La2CoAuSb4 (P-4m2): adjusting biaxial strain in the (001) plane to obtain a required density of states near the Fermi level

For La2CoAuSb4 (P-4m2), the question is which biaxial strain in the (001) plane yields a density of states near the Fermi level of 0.710 states/eV per atom, within 0.006 states/eV per atom. The answer is sought through LDA calculations performed with GPAW. Only the settings -1.5, -0.75, 0, +0.75 and +1.5 % are accessible to the calculations.

The search begins at 0 %, which gives 0.696 states/eV per atom.
This is too low. As a single run does not show which direction to take, a second run is made at +0.75 %. It gives 0.727 states/eV per atom.
Although the target of 0.710 states/eV per atom lies between the results for the neighbouring settings 0 % and +0.75 %, neither is within the tolerance. The closest result belongs to 0 %, namely 0.696 states/eV per atom. By linear interpolation, the target would be reached at approximately +0.34 %.